### Band gap as a selection criterion for crystals that contain tin

Among 9 crystals that contain tin, the one with a band gap of 3.046 eV, within 0.100 eV, is sought. The band gap is calculated with revPBE in GPAW for one candidate at a time. The geometries are those obtained from an earlier relaxation with PBE.

The mean atomic mass of each candidate is already known and is listed in the following table.

| candidate | structure | mean atomic mass (u) |
|---|---|---|
| Li4InAuSn2 | R-3m | 72.1 |
| CdSnF6 | R-3 | 43.1 |
| Cs2SnPbBr6 | P4/mmm | 107.1 |
| Cs2SnI4Br2 | I4/mmm | 116.9 |
| Ba2TiSnO6 | P4mm | 53.7 |
| Hf2SnSe6 | Immm | 105.5 |
| InAgSn | P3m1 | 113.8 |
| Ru2SnSeS2 | Pc | 77.3 |
| SiSn | zinc blende | 73.4 |

Candidates are selected using a trend found in earlier results for crystals that contain tin: those with a higher mean atomic mass mostly have a smaller band gap. The search starts with Hf2SnSe6, which gives 0.000 eV. This result is below the target, so a crystal with a lower mean atomic mass is taken next: Ba2TiSnO6, whose mean atomic mass is 53.7 u. It gives 2.317 eV. From the last two results, a linear estimate points to a mean atomic mass of roughly 37.4 u. Among those left, CdSnF6 is closest with 43.1 u. It returns 3.982 eV. The search was ended at this stage. According to the guiding rule and the values computed so far, a mean atomic mass between 43.1 u and 53.7 u would be required. None of the untried candidates has a mean atomic mass in that range. The closest value, 2.317 eV, was obtained for Ba2TiSnO6.